**Li2O (antifluorite): setting the minimum direct gap by pressure**

The question is which pressure brings the minimum direct gap of Li2O (antifluorite) to 5.33 eV, within 0.06 eV. Calculations with PBEsol in GPAW 26.7.0 answer it. The available settings are 0, 4, 8, 12 and 16 GPa. No others can be run.

At 0 GPa, the first result is 5.01 eV. The first setting lay at the edge of the range. The resulting value was too low. The search could only continue in one direction. It continued with 8 GPa. The value there is 5.62 eV. A straight line through the last two runs reaches the target near 4.2 GPa. The nearest available setting is 4 GPa. It gives 5.33 eV. This matches the target within the tolerance. The search ends here.

All runs appear below in the order in which they were made.

| pressure (GPa) | minimum direct gap (eV) |
|---|---|
| 0 | 5.01 |
| 8 | 5.62 |
| 4 | 5.33 |